**A search among films with (100) faces for a chosen electron affinity**

The question was which of 11 films with (100) faces has an electron affinity of 4.9 eV, within 0.1 eV. The electron affinity had to be calculated with LDA in CP2K for one candidate at a time. For the structures themselves, I relied on an earlier relaxation with PBEsol. The following table gives the band gap of the candidates, taken from earlier calculations.

```
candidate       crystal structure                   film  band gap (eV)
Ag5Br2Cl3(100)               Immm                  5.9 Å           0.33
KLaTi2O6(100)               I-42m                  5.5 Å           3.05
Cs2S3(100)                 Cmc2_1                  7.6 Å           1.55
KLaTiO4(100)               P4/nmm                  9.5 Å           2.41
SiGeN2O(100)                 P2_1                  9.6 Å           2.90
Te8Se(100)                     C2                 11.1 Å           0.60
NaLaCd4P4(100)               P2/m                 14.0 Å           0.80
InCu3O2(100)                   P2                  4.5 Å           0.18
ZrO2(100)                       –  8 Å, O at the surface           3.45
Si2Ge3Sn(100)               I-4m2        4.1 Å, H-capped           1.47
Ag2GeS3(100)               Cmc2_1                 17.5 Å           0.76
```

The search was guided by a trend seen in earlier results for films with (100) faces, namely that a larger band gap mostly comes with a smaller electron affinity.

I began with KLaTi2O6(100), whose electron affinity came out as 2.3 eV. That is too low, so I took a crystal with a smaller band gap next: Ag5Br2Cl3(100), with a band gap of 0.33 eV. It gave 5.3 eV. On a straight line through the two latest results, the target corresponds to a band gap of about 0.69 eV. Among the remaining crystals, Ag2GeS3(100) is closest at 0.76 eV. It gave 5.0 eV. This crystal is therefore the one sought, found after three runs.